Which of 14 crystals of space group P6/mmm that contain carbon has a formation energy of −0.126 eV/atom, within 0.010 eV/atom? The formation energy is calculated with PBE in VASP, one candidate at a time.

Known values of mean atomic mass for all candidates:

| candidate | mean atomic mass (u) |
|---|---|
| Y3Cr6Co7C2 | 56.4 |
| NaNi3C | 42.2 |
| ErMn3CoC | 67.2 |
| Lu5Co19B2C4 | 68.8 |
| TbFe3NiC | 66.2 |
| Pr2YFe13C2 | 62.3 |
| DyNi4C | 68.2 |
| Tm5Mn6Co13C6 | 67.1 |
| Dy3V4Ni9C2 | 69.1 |
| YCo4C | 56.1 |
| NdCo3NiC | 65.3 |
| TbEr2Co13C2 | 71.3 |
| V7Cu3B2C6 | 35.6 |
| Dy3V13C2 | 65.2 |

Among crystals of space group P6/mmm that contain carbon, a higher mean atomic mass has mostly gone with a lower formation energy in earlier results, and the search uses this as a guide. We start with Y3Cr6Co7C2: 0.036 eV/atom. To bring the value down, Dy3V4Ni9C2 is chosen for its higher mean atomic mass of 69.1 u. It yields −0.133 eV/atom. This crystal fits the requirement within the tolerance, which completes the search after two runs.